## Finding the biaxial strain in the (001) plane that gives NbSi2 (Cmcm) a chosen maximum zone-centre phonon frequency without LO shift

At what biaxial strain in the (001) plane does the maximum zone-centre phonon frequency without LO shift of NbSi2 (Cmcm) reach 436.63 cm⁻¹, within 1.00 cm⁻¹? We answer this with calculations using PBEsol in the unnamed code. Only the following settings are available for runs: -1.2, 0, +1.2 and +2.4 %.

We begin at 0 % and obtain 443.96 cm⁻¹.

The value is above the target. With only one run we do not yet know the direction, so we try -1.2 % and obtain 448.87 cm⁻¹.

The last step went the wrong way, so we try +2.4 %, on the other side. This gives 426.87 cm⁻¹.

A straight line through the last two runs reaches the target at about +0.8 %. The nearest available setting is +1.2 %, which gives 436.31 cm⁻¹.

Since this is within the tolerance, the search is finished after four runs.